Search for the biaxial strain in the (0001) plane that sets the Fermi velocity of Tl (hcp)

Using r2SCAN in the unnamed plane-wave code, runs at several settings of the biaxial strain in the (0001) plane are made until the Fermi velocity of Tl (hcp) lies within 0.02 ×10⁵ m/s of 11.11 ×10⁵ m/s. The available settings are limited to -1, -0.5, 0, +0.5 and +1 %.

A first calculation at -1 % gives 11.57 ×10⁵ m/s. The value from the first run, at the end of the range, is too high. The search therefore continues on the one remaining side with 0 %, which yields 11.34 ×10⁵ m/s. A straight line through the two latest runs meets the target at roughly +1.00 %. The next run is therefore at +1 %, the nearest available setting, giving 11.11 ×10⁵ m/s. With this result inside the tolerance, the search is complete after three runs.